Finding the biaxial strain in the (0001) plane that gives ScInN2 (R-3m) a target minimum direct gap

This workflow searches for the biaxial strain in the (0001) plane that brings the minimum direct gap of ScInN2 (R-3m) to 3.550 eV (tolerance 0.009 eV). Each run is an r2SCANh calculation in VASP. These calculations start from structures that had already been relaxed with PBE. No intermediate settings are available, as runs are limited to -2, -1, 0, +1 and +2 %.

A first calculation at +1 % returns 3.292 eV. This is too low, and one run does not show which way to go, so a second run is made at +2 %. It gives 3.104 eV. Drawing a straight line through the two most recent points suggests about -0.4 %. The closest setting that can be used is 0 %, yielding 3.471 eV. The change was in the right direction but too small, so we go further, to -1 %, which yields 3.556 eV. As this falls within the tolerance, the search is complete after four runs.

The following table records each of the runs in turn, from first to last.

| strain (%) | minimum direct gap (eV) |
|---|---|
| 1 | 3.292 |
| 2 | 3.104 |
| 0 | 3.471 |
| -1 | 3.556 |